The task is to find, among 9 crystals that contain aluminium, a crystal whose volume per atom is 8.9 Å³ within 0.6 Å³. Each candidate is calculated in turn with LDA, using SIESTA 5.4.2. Known values of the mean atomic mass for the candidates are listed here.

```
candidate              mean atomic mass (u)
AlIn4Sb2As3 (R3m)                      95.5
AlAgSe2 (I-42d)                        73.2
TiAlO3 (R3c)                           24.6
AlInPt (half-Heusler)                 112.3
TiAl2 (Cmmm)                           33.9
AlGaBiP (Pmm2)                         84.2
Al5As3P2 (Cm)                          42.2
TiAl3N4 (Pm-3m)                        23.1
ZnAlPS (R3m)                           38.8
```

For crystals that contain aluminium, earlier results link mean atomic mass and volume per atom: where the mean atomic mass is higher, the volume per atom is mostly larger. This trend guides the choice.

We start with TiAl2 and obtain 15.1 Å³. This is too high, so the next candidate has a lower mean atomic mass: TiAl3N4, at 23.1 u. It gives 8.5 Å³. The match is within the tolerance, so the search over crystals is complete.